We look for the strain along [11-20] under uniaxial stress that brings the band gap of GaSe (R3m) to 0.239 eV (tolerance 0.010 eV), using rVV10 in the unnamed plane-wave code. Runs are possible only at -0.8, 0, +0.8 and +1.6 %.

The first run, at 0 %, gives 0.306 eV. This exceeds the target, but one result cannot say which way to move. A second run at +1.6 % gives 0.176 eV.

The linear estimate from the last two runs is about +0.82 %. We run at +0.8 %, the closest available setting, and get 0.242 eV. The result is close enough to the target of 0.239 eV. The search stops here.

All runs described above appear here in the order of their execution.

| strain (%) | band gap (eV) |
|---|---|
| 0 | 0.306 |
| 1.6 | 0.176 |
| 0.8 | 0.242 |